**Selection of a crystal of prescribed band gap from crystals that contain oxygen**

Which of 8 crystals that contain oxygen has a band gap of 1.911 eV (tolerance 0.080 eV)? Candidates are evaluated sequentially with rev-vdW-DF2 in VASP 6.6.1. For each candidate, the formation energy is available from earlier calculations and is given in the table below.

```
candidate             formation energy (eV/atom)
Sr3Co2Cl2O5 (I4/mmm)                     -2.2007
MoBr2O2 (Cc)                             -1.5348
Sc6Al2O (Fm-3m)                          -0.9728
MgTiO3 (P4mm)                            -2.9507
Cd3SO6 (P2_1/m)                          -1.2953
TiGeO4 (P-4m2)                           -2.3769
NiCuO4 (Amm2)                            -0.4576
GePbO2 (Pc)                              -1.3384
```

Among crystals that contain oxygen, previous calculations indicate that those with a higher formation energy mostly have a smaller band gap, which is used to select the next candidate.

The search starts with MoBr2O2: 1.074 eV. The last value lies below the target. Moving to a lower formation energy, Sr3Co2Cl2O5 (-2.2007 eV/atom) is calculated, and 0.000 eV is obtained. The value for Sr3Co2Cl2O5 does not follow the expected dependence on formation energy. The search proceeds with the remaining candidates. Since the value is too low, the next candidate has a lower formation energy. That is MgTiO3, with -2.9507 eV/atom. Its result is 2.825 eV. Since the result is too high, the next candidate has a higher formation energy. TiGeO4, with -2.3769 eV/atom, gives 1.907 eV. This crystal meets the criterion. The search ends after four runs.